### Determination of the share of Cd replaced by Mg at which ZnCdO2 (P3m1) attains a specified mean nearest-neighbour distance

At which share of Cd replaced by Mg does the mean nearest-neighbour distance of ZnCdO2 (P3m1) come to 2.004 Å, to within 0.003 Å? This is answered here by MACE-MPA-0 calculations using MACE 0.3.16. No settings other than 0, 33.3, 66.7 and 100 % are available for runs.

At 33.3 %, a value of 2.022 Å is obtained. This is too high. Since one run does not show which direction to take, a second run is made at 66.7 %, giving 2.005 Å. With this result inside the tolerance, the search is complete after two runs.